**Which share of Sc replaced by Y gives Sc3In2N5 (Immm) the wanted band gap**

The band gap of Sc3In2N5 (Immm) is to be brought to 1.149 eV (tolerance 0.020 eV) by varying the share of Sc replaced by Y. Each run uses PBE in GPAW. Only the following settings are open for runs: 0, 33.3, 66.7 and 100 %.

At 33.3 % the first run gives 1.272 eV. The value is above the target, and the direction is not yet known. Second run at 100 % gives 1.479 eV. Direction reversed: run at 0 %, giving 1.157 eV. The target was 1.149 eV, and this result is within tolerance. Done.